## Finding the biaxial strain in the (110) plane that gives Sn (diamond) a chosen volume per atom

The question here is at which biaxial strain in the (110) plane the volume per atom of Sn (diamond) reaches 34.239 Å³, within 0.040 Å³. We answer it with GFN1-xTB calculations in tblite. The settings we can run are -1, -0.5, 0, +0.5 and +1 %, and those are the only ones available to us.

We begin at -1 %, which gives 34.060 Å³. Here the physics tells us where to go: stretching a crystal usually gives it more volume. Our value is too low, so we step to 0 % and get 34.428 Å³. Putting a straight line through the last two results puts the target at roughly -0.51 %. The closest setting is -0.5 %, and there we get 34.237 Å³. That is within the tolerance of the target, so the search ends here.